## GaN (wurtzite): setting the longitudinal speed of sound by adjusting the pressure

The aim was a longitudinal speed of sound of 7.56 km/s for GaN (wurtzite), within 0.02 km/s, by adjusting the pressure. All runs were PBEsol calculations in Quantum ESPRESSO. Bear in mind that the only settings available for runs are 0, 3, 6, 9 and 12 GPa.

I started at 0 GPa, which gave 7.38 km/s.
The first run used a setting at one end of the range, and its result was too low. That leaves only the settings on one side, so I tried 3 GPa next, which gave 7.47 km/s.
Drawing a straight line through the last two results gives about 6.0 GPa for the target. The closest setting I could use was 6 GPa, and there the result was 7.55 km/s.
That falls within the tolerance, so no further runs were needed.